This experiment determines, with r2SCAN in the unnamed code, the strain along [0001] under uniaxial stress at which ThSi (P6_3/mmc) has a volume per atom within 0.070 Å³ of 34.518 Å³. Only the settings -3, -1.5, 0, +1.5 and +3 % are available for the calculations.

At 0 % the first result is 33.871 Å³. The current result is too low. It is known that stretching a crystal usually gives it more volume, so the search moves to +1.5 %, where the value is 34.209 Å³.

On a linear estimate the target lies at about +2.9 %. Of the settings available, +3 % is nearest. It gives 34.552 Å³. With this result inside the tolerance, the search is concluded.

The following table lists the runs in full, in the order in which they were done.

| strain (%) | volume per atom (Å³) |
|---|---|
| 0 | 33.871 |
| 1.5 | 34.209 |
| 3 | 34.552 |